Our aim was to tune the share of Rb replaced by Cs until the volume per atom of RbH (rock salt) came within 0.300 Å³ of 28.253 Å³. All runs were done in VASP with PBE+D3. Our choice was restricted to the settings we could actually run, which were 0, 25, 50, 75 and 100 %.

We started at 75 % and got 31.017 Å³. The result is too high. With only one point the direction is unclear, so we checked 50 % as well: 29.768 Å³.

Drawing a straight line through the last two results puts the target near 20 %, so we ran the closest available setting, 25 %, and got 28.358 Å³. We stopped here, since this result is within the tolerance. In total the search took three runs.

All of the runs described so far are summarised in the table below, in the order in which they were made.

| share replaced (%) | volume per atom (Å³) |
|---|---|
| 75 | 31.017 |
| 50 | 29.768 |
| 25 | 28.358 |